For GeSb2Te4 (R3m), the volume per atom should reach 30.760 Å³, within 0.080 Å³. The task is to find the biaxial strain in the (0001) plane at which this happens. Each run is a rev-vdW-DF2 calculation in VASP 6.6.1. Runs are possible only at the following settings: -3, -1.5, 0, +1.5 and +3 %.

A first run is made at 0 %. It gives 31.195 Å³. So far the result is too high. Since stretching a crystal usually gives it more volume, the next setting should be -3 %. The run with -3 % gives 30.342 Å³. I drew a straight line through the last two results. It meets the target at about -1.5 %. The nearest setting is -1.5 %, which gives 30.764 Å³. The target is met at -1.5 %. The value there is 30.764 Å³. The whole search used three runs.